# The band gap of films with (100) faces that contain oxygen: a search for a target value

Calculations with HSE06 in the unnamed code are used to identify which of 13 films with (100) faces that contain oxygen reaches a band gap of 6.93 eV, within 0.20 eV, by taking the candidates one at a time.

Each candidate's mean nearest-neighbour distance is available from earlier calculations, and the table that follows sets these values side by side.

\begin{tabular}{lrrr}
\hline
candidate & crystal structure & film & mean nearest-neighbour distance (Å) \\
\hline
Ba2Cu2O3(100) & C2/m & 12.9 Å & 1.984 \\
ZnAlNO(100) & Pca2\_1 & 13.7 Å & 1.836 \\
Ca2PtO4(100) & Pbam & 5.7 Å & 2.056 \\
ScZrTaO6(100) & P4\_2nm & 4.8 Å & 1.909 \\
Sr2ZnCu2S2O2(100) & I4/mmm & 7.9 Å & 2.238 \\
HfO2(100) & P2\_1/c & 15.1 Å & 2.046 \\
TeO2(100) & P2\_12\_12\_1 & 6.4 Å & 1.861 \\
Ba2ZrO4(100) & I4/mmm & 8.3 Å & 2.216 \\
LaZnPO(100) & P4/nmm & 6.0 Å & 2.322 \\
LaBiTeO2(100) & I4mm & 8.1 Å & 2.370 \\
SiO2(100) & rutile & 8.4 Å & 1.723 \\
Pb3O4(100) & Pbam & 13.6 Å & 2.199 \\
Sr2TiO4(100) & I4/mmm & 3.9 Å & 2.037 \\
\hline
\end{tabular}

Earlier results for films with (100) faces that contain oxygen show that those with a larger mean nearest-neighbour distance mostly have a smaller band gap. This trend guides the choice of which candidate to try next. We start with Ca2PtO4(100), for which the calculation gives 1.39 eV. Being below the target, the result points toward a smaller mean nearest-neighbour distance, so we calculate SiO2(100) (1.723 Å) and find 6.81 eV. This crystal is therefore the one the search was looking for.